Among 12 point defects in crystals that contain silicon, the aim is to find one whose maximum gap near the Fermi level equals 1.3 eV to within 0.1 eV. Candidates are calculated one after another with PBEsol in VASP 6.6.1.

The following table reports the distance to the site's neighbours of each candidate from earlier calculations.

| candidate | crystal structure | defect | mean distance to neighbours (Å) |
|---|---|---|---|
| Hf2SiGeO8 | I-4 | V-doped, cell of 24 atoms | 2.10 |
| ZnSiN2 | R3m | Ge-doped, −1.2% biaxial strain in the (0001) plane, cell of 28 atoms | 2.22 |
| Si3SnO8 | C2 | In-doped, cell of 24 atoms | 2.01 |
| ZnCdSiO4 | I2_12_12_1 | Sb-doped, cell of 28 atoms | 1.96 |
| TiSiO4 | P2 | Ga-doped, cell of 36 atoms | 1.82 |
| MgZnSiO4 | Cm | Ga-doped, cell of 28 atoms | 1.87 |
| SiGe | Imm2 | 10% S | 2.84 |
| Mg2HfSiAs4 | I-4 | Ga-doped, cell of 32 atoms | 2.45 |
| SiO2 | C2/c | Ge-doped, cell of 36 atoms | 1.73 |
| Ge2SiN4 | spinel | Sb-doped, cell of 56 atoms | 1.99 |
| SiC | zinc blende | Bi-doped, cell of 32 atoms | 2.16 |
| BeSiN2 | I-42d | O-doped, cell of 32 atoms | 1.85 |

For point defects in crystals that contain silicon, earlier results indicate that the distance to the site's neighbours and the maximum gap near the Fermi level mostly move in opposite directions: a larger distance to the site's neighbours tends to accompany a smaller value of maximum gap near the Fermi level. The choice of candidates follows this.

Starting with Sb-doped Ge2SiN4, the maximum gap near the Fermi level is found to be 1.6 eV. The result lies above the target. The search therefore moves to In-doped Si3SnO8, whose distance to the site's neighbours is larger at 2.01 Å, and obtains 3.2 eV. Contrary to the rule of thumb, In-doped Si3SnO8 lies further from the target than the previous candidate. Other factors besides the distance to the site's neighbours evidently matter, and the search goes on. To bring the value down, the next candidate is Ge-doped ZnSiN2, with a larger distance to the site's neighbours of 2.22 Å. Its result is 1.1 eV. A straight line through the last two results places the target at a distance to the site's neighbours of about 2.20 Å. Of the remaining candidates, Bi-doped SiC comes closest with 2.16 Å, and it gives 1.3 eV. This is the crystal that was looked for, and the search ends.